Using PBEsol in the unnamed code, we calculate the formation energy of 11 crystals that contain mercury one by one until a value of -0.6860 eV/atom, within 0.0500 eV/atom, is found. For each candidate, the mean atomic mass is available in advance, as listed below.

| candidate | mean atomic mass (u) |
|---|---|
| ZnCdHg4S6 (Cm) | 98 |
| HgSn2Pb3Te6 (C2/m) | 152 |
| Zn2CdHg2Te5 (Imm2) | 128 |
| HgO (R3m) | 108 |
| Li4Hg2SiGeO8 (Pm) | 41 |
| CaHgBiF (P4/nmm) | 117 |
| InHgPSe (R3m) | 106 |
| HgCdTe2 (Cm) | 142 |
| Zn5HgS6 (P3m1) | 60 |
| Zn2CdHg3Te3S3 (Cm) | 110 |
| AlAgHg2Te4 (I-42m) | 131 |

Earlier results for crystals that contain mercury show that those with a higher mean atomic mass mostly have a higher formation energy. This guides the choice of candidates.

The calculation begins with AlAgHg2Te4 and yields -0.2194 eV/atom. Being above the target, the result calls for a lower mean atomic mass. The next candidate, InHgPSe at 106 u, gives -0.2240 eV/atom. To lower the result, we select Zn5HgS6, with a lower mean atomic mass of 60 u. Its value is -0.7038 eV/atom. It is the crystal that was looked for, and the search ends here.